Target: a band gap of 5.739 eV, within 0.200 eV, among 15 crystals that contain silicon. Each candidate is calculated separately with AM05 in SIESTA. The crystal structures were relaxed with PBEsol beforehand. The candidates, with their mean atomic mass, which is known already:

```
candidate,structure,mean atomic mass (u)
MgSiN2,Pna2_1,20.1
SiO2,P6_222,20.0
SnGeSiC,P3m1,57.9
Mg2SiO4,spinel,20.1
Zr2Si,I4/mcm,70.2
CdSiCS,P3m1,46.1
Zr3Si3N8,R3,33.6
Co6Si5Ge,Pmm2,47.2
Ni4Si3Ge,Amm2,49.0
NiSi,Pnma,43.4
TiSiO4,P2,23.3
HfSiO4,P2,45.1
Co3NiSi3Ge,Amm2,49.0
Hf3Si3N8,R3,52.3
Pd4SiGe3,Pm,84.0
```

For crystals that contain silicon, previous results show the band gap is mostly smaller where the mean atomic mass is higher. We use this to pick the next candidate.

The first run is for Hf3Si3N8: 2.692 eV. The result is below the target, so the next candidate should have a lower mean atomic mass. TiSiO4 has 23.3 u and comes out at 3.969 eV. Too low. Going to a lower mean atomic mass, I picked SiO2 (20.0 u), which gives 5.681 eV. So this crystal is the one, and no further candidates need checking.